**Search over pressure for a target density of CuPd (CsCl type)**

The target is a density of 11.73 g/cm³ for CuPd (CsCl type), with a tolerance of 0.05 g/cm³. The setting varied is pressure, and each point is calculated with MEAM in LAMMPS. Only 0, 5, 10 and 20 GPa can be used as settings for the runs.

At 5 GPa, the first calculation yields 11.42 g/cm³.

The current value is too low. It is known that pressure raises the density. Accordingly, 10 GPa comes next and yields 11.70 g/cm³. That matches the target of 11.73 g/cm³ within the tolerance, and the search stops here.